Using SIESTA 5.4.2 at the WC level, we search for the pressure at which Sc2AlInO6 (R3) attains a lattice parameter c of 13.9168 Å, to within 0.0100 Å. Runs are available exclusively at 0, 2, 4 and 6 GPa, and no intermediate settings were examined.

Starting at 0 GPa, we obtain 13.9844 Å. The result to date is too high. It is established that pressure usually shortens the lattice parameters, so the search continues with 2 GPa, for which a value of 13.9157 Å is obtained. The result agrees with 13.9168 Å to within the tolerance, so the search ends here, after two runs in total. The interpolated setting for exactly 13.9168 Å is approximately 1.97 GPa.